Question: which of 8 crystals of space group C2/m that contain oxygen has a minimum direct gap of 5.1 eV, within 0.1 eV? The minimum direct gap is calculated with HSE06 in VASP 6.6.1, one candidate at a time. The calculations use structures relaxed beforehand with PBEsol. The mean atomic mass of each candidate is already known:

```
candidate  mean atomic mass (u)
In2O3                      55.5
Bi4PBrO4                  101.1
AlInCu2O4                  41.6
Bi4PClO4                   96.6
NaCu7O4                    44.3
Bi4PIO4                   105.8
Al3InO6                    29.2
NaCuO2                     29.6
```

For crystals of space group C2/m that contain oxygen, earlier results indicate that the minimum direct gap is mostly smaller where the mean atomic mass is higher. The search uses this to decide which candidate to try.

First candidate: Bi4PBrO4, with 0.9 eV. That is too low. So the next candidate has a lower mean atomic mass: Al3InO6, with 29.2 u. It gives 5.1 eV. This is the one that was looked for, with the target of 5.1 eV met.